The search covers 14 crystals that contain oxygen and looks for a density of 4.9 g/cm³, allowing 0.1 g/cm³. Candidates are calculated singly with RPBE, using SIESTA 5.4.2. The following table lists the known mean atomic mass of each candidate.

```
candidate         structure  mean atomic mass (u)
Sc2TaNbO8                P2                 40.98
Sr2HfTiO6            P4/mmm                 49.76
NbCrO4                 Cmmm                 34.82
Ba2ZrHfO6             Fm-3m                 64.04
CoNiO2                 R-3m                 37.41
TiSiO4                F-43m                 23.32
ZrHfO4                 Cmmm                 55.62
TiPbSO2              P4/mmm                 63.83
ZrGeO3     cubic perovskite                 42.37
TaCrO4                 Cmmm                 49.49
VO2                P4_2/mnm                 27.65
AlGaO3                 C2/m                 28.94
TiGe3O8                Cmmm                 32.81
ZrSi2SnO8              Immm                 32.84
```

The choice is guided by earlier results for crystals that contain oxygen, where the density is mostly higher when the mean atomic mass is higher.

The first calculation, for ZrHfO4, yields 7.0 g/cm³. With the last result too high, CoNiO2 is chosen next for its lower mean atomic mass of 37.41 u. Its calculation gives 6.5 g/cm³. This is too high, so the next candidate should have a lower mean atomic mass. The choice is TiSiO4, whose mean atomic mass is 23.32 u, and it gives 1.8 g/cm³. Following a straight line through the previous two results, the target should lie at a mean atomic mass near 32.61 u. Of the crystals not yet calculated, TiGe3O8 (32.81 u) is closest, giving 4.9 g/cm³. This crystal is therefore the one the search was looking for, and the search ends after four runs.